### Finding the thickness of a film with (111) faces that gives Mg2Ge (antifluorite) a target electron affinity

The aim is to find the thickness of a film with (111) faces at which Mg2Ge (antifluorite) has an electron affinity of 2.60 eV (tolerance 0.01 eV). Calculations were run with SCAN in VASP. Before these calculations, all geometries had been optimised using PBEsol. The available settings are limited to 7.3, 11, 14.7 and 18.4 Å.

At 18.4 Å, the starting point, the result is 2.71 eV.

The first run used a setting at one end of the available range, and its value was too high. Only settings on one side therefore remain, and the next is 14.7 Å, which gives 2.66 eV.

The change was in the right sense but insufficient, so 11 Å is tried, with a result of 2.60 eV.

This meets the target within the tolerance, and the search finished after three runs.